This section describes how I searched 12 films that contain magnesium for a surface energy of 0.583 J/m² (within 0.040 J/m²), computing the surface energy for each candidate in turn with PBEsol in the unnamed plane-wave code.

Earlier calculations provide the mean nearest-neighbour distance for each candidate, as listed in the following table.

```
candidate,crystal structure,film,mean nearest-neighbour distance (Å)
MgO(11-20),P6_3/mmc,7.0 Å,1.98
MgAl5(010),C2/m,4.4 Å,2.81
Mg3N2(11-20),R-3c,8.1 Å,2.04
MgMnGe(100),P4/nmm,7.7 Å,2.52
Mg2Ge(110),antifluorite,9.0 Å,2.72
MgCdTe2(11-20),P3m1,11.4 Å,2.76
MgZnCd2S4(11-20),P3m1,8.0 Å,2.38
Sr2MgB2O6(100),C2/m,11.8 Å,1.66
TmMg3(111),Cu3Au type,5.4 Å,3.21
Mg2Zn3CdO6(10-10),P31m,9.9 Å,1.94
SrMg2As2(10-11),P-3m1,16.9 Å,2.74
MgTe(10-10),NiAs type,7.2 Å,2.90
```

To choose among the candidates, I relied on earlier results for films that contain magnesium: in these, the surface energy is mostly lower where the mean nearest-neighbour distance is larger.

Starting with MgCdTe2(11-20), I obtain 0.287 J/m².

The value is below the target. Moving to a smaller mean nearest-neighbour distance, I calculated MgMnGe(100), whose mean nearest-neighbour distance is 2.52 Å, and found 1.522 J/m².

Drawing a straight line through the two most recent results gives a mean nearest-neighbour distance of roughly 2.70 Å. I therefore calculated Mg2Ge(110) (2.72 Å), the nearest candidate left, and obtained 0.826 J/m².

Since the result exceeds the target, the next candidate has a larger mean nearest-neighbour distance. I took SrMg2As2(10-11) (2.74 Å) and obtained 0.560 J/m².

The search therefore ends here, with this crystal as the one sought.